At which pressure does the volume per atom of KH (rock salt) come to 16.9 Å³, within 0.2 Å³? We answer this with calculations using PBEsol in Quantum ESPRESSO. Calculations were possible only at 0, 1.5, 3 and 6 GPa.

The first run, at 3 GPa, gives 18.7 Å³. The value so far is too high. Since pressure lowers the volume per atom, the next setting should lie on the side that corrects this, so we try 6 GPa, which gives 17.0 Å³. That meets the target: at 6 GPa the value is 17.0 Å³, after two runs in total.